### Effect of biaxial strain in the (001) plane on the strain normal to the plane of AlNi (CsCl type)

At which biaxial strain in the (001) plane does the strain normal to the plane of AlNi (CsCl type) reach 1.656 %, within 0.200 %? Calculations with r2SCAN in the unnamed plane-wave code answer this question. For this search, the permitted settings are -1.5, -0.75, +0.75 and +1.5 % and no others.

The first run, at +1.5 %, gives −1.469 %.

Because a crystal that is stretched in a plane usually gets thinner across it, a value that is too low calls for a move toward +0.75 %. The run there gives −0.726 %.

A straight line through the last two runs reaches the target at about −1.65 %. The nearest available setting is −1.5 %, which gives 1.783 %.

This lies within the tolerance, and the search ends here.

All runs described above are listed below in the order in which they were made.

| strain (%) | normal strain (%) |
|---|---|
| 1.5 | −1.469 |
| 0.75 | −0.726 |
| −1.5 | 1.783 |